# Search for the share of B replaced by Ga that gives BN (P6_3/mmc) a target maximum gap near the Fermi level

The question is at which share of B replaced by Ga the maximum gap near the Fermi level of BN (P6_3/mmc) reaches 4.8 eV, within 0.1 eV. Calculations with DSH in VASP answer it. Before these calculations, all structures were relaxed with r2SCAN+rVV10. The set of accessible settings is limited to 0, 3.12, 5.56 and 12.5 %.

Run 1: 3.12 %. Result: 6.3 eV. The value is too high. A single run cannot show the direction. So a second run is made at 5.56 %, giving 6.0 eV. By a straight line through the last two points, the target lies near 15.3 %. 12.5 % is the nearest setting available. It yields 4.8 eV. This lies within the tolerance. The search ends after three runs.